This entry records a search among 9 crystals of four elements for one with an effective electron mass of 0.404 mₑ, to within 0.020 mₑ. Candidates are calculated one after another using PBEsol in VASP 6.6.1. From previous calculations, the following values of the band gap are known for the candidates.

```
candidate,band gap (eV)
Ca2TiMnO6 (Fm-3m),0.728
CdSnH2O4 (Pm),1.055
Ga3In3AsP5 (P3m1),0.578
Ba2BiPO6 (Fm-3m),2.651
ZnCd5Se4S2 (P3m1),0.581
Sr2TaInO6 (I4/m),4.171
K2YTe2F (Cmmm),0.917
K2AgBiCl6 (Fm-3m),1.562
Li4YTaO6 (C2),3.961
```

Previous results for crystals of four elements point to a common tendency, namely that a larger band gap mostly accompanies a larger effective electron mass. This informs the choice.

1. The first calculation, for K2YTe2F, yielded 0.332 mₑ.
2. The value lies below the target. The next calculation was for CdSnH2O4, which has a larger band gap (1.055 eV), and the result was 0.240 mₑ.
3. For CdSnH2O4, the result moved in the wrong direction. This shows that the band gap is not all that matters. The search continues with the remaining candidates. As the value is too low, the search moved to a larger band gap, choosing K2AgBiCl6 (1.562 eV). The calculation gave 0.367 mₑ.
4. The result falls short of the target. The next candidate is therefore Ba2BiPO6, whose band gap is larger at 2.651 eV. Its result was 0.412 mₑ.

The result matches the target of 0.404 mₑ, so this is the crystal that was looked for. The search took four runs.